**Finding the shear strain ε_xy at which HgSe (zinc blende) reaches a target energy above the undeformed crystal**

At which shear strain ε_xy does the energy above the undeformed crystal of HgSe (zinc blende) reach 3.2 meV/atom, within 0.2 meV/atom? This question is answered by calculations with PBEsol in the unnamed plane-wave code. Only the settings +0.29, +0.57, +0.86, +1.14, +1.43, +1.71 and +2 % can be used in the calculations.

The first run, at +1.14 %, gives 1.0 meV/atom. It is known that the energy rises as the crystal is deformed further. With the present value too low, the search therefore continues with +1.71 %, and the result is 2.3 meV/atom.

The last step went in the right direction but not far enough, so the next run is made further on, at +2 %. It gives 3.2 meV/atom. This agrees with the target of 3.2 meV/atom within the tolerance, which concludes the search after three runs.